The task is to find, among 12 crystals of space group Cmmm, one whose maximum zone-centre phonon frequency without LO shift is 184 cm⁻¹ within 20 cm⁻¹. The maximum zone-centre phonon frequency without LO shift comes from PET-OMAD-S calculations in UPET, run for one candidate at a time.

The table lists the mean nearest-neighbour distance for each candidate, as obtained in earlier calculations.

| candidate | mean nearest-neighbour distance (Å) |
|---|---|
| WMoSi4 | 2.591 |
| WSi3O8 | 1.809 |
| V4C3O | 2.012 |
| Zr3VC4 | 2.227 |
| Ta2O5 | 1.935 |
| VW3 | 2.646 |
| Cr2MoO9 | 1.803 |
| Ca3CdO4 | 2.358 |
| TiTa | 2.792 |
| TiMo3 | 2.689 |
| CsAsCl4 | 2.617 |
| TaW3Si8 | 2.615 |

Earlier results for crystals of space group Cmmm show that those with a larger mean nearest-neighbour distance mostly have a lower maximum zone-centre phonon frequency without LO shift. That guides the choice of the next candidate. For Ta2O5, the first candidate, the result is 828 cm⁻¹. The result is above the target, so I moved to a crystal with a larger mean nearest-neighbour distance, namely TiTa at 2.792 Å. It gives 187 cm⁻¹. This is close enough to 184 cm⁻¹, and the search ends here after two runs.